Using VASP and PBE, the band gap of 9 crystals that contain tin is calculated candidate by candidate until one reaches 3.750 eV within 0.050 eV. All geometries come from an earlier relaxation with rVV10. For every candidate, the mean atomic mass is known in advance:

\begin{tabular}{lrr}
\hline
candidate & structure & mean atomic mass (u) \\
\hline
Si3Sn4C9 & P3m1 & 42 \\
GeSn3O4 & Cm & 62 \\
Ge2Sn2TeSe2S & Pm & 88 \\
GeSnS2 & Pmn2\_1 & 64 \\
GeSnTe2 & Pmn2\_1 & 112 \\
SnSO4 & Pnma & 36 \\
GeSnSe2 & Pmn2\_1 & 87 \\
Sn4TeSeS2 & Pm & 93 \\
GeSnSe2 & Pmc2\_1 & 87 \\
\hline
\end{tabular}

Among crystals that contain tin, earlier results show that the band gap is mostly smaller where the mean atomic mass is higher. This rule guides the search.

We begin with GeSnS2 and obtain 0.886 eV. Too low, then. Next is SnSO4, whose mean atomic mass of 36 u is lower, and it yields 3.754 eV. This is the crystal we were looking for, so the search ends.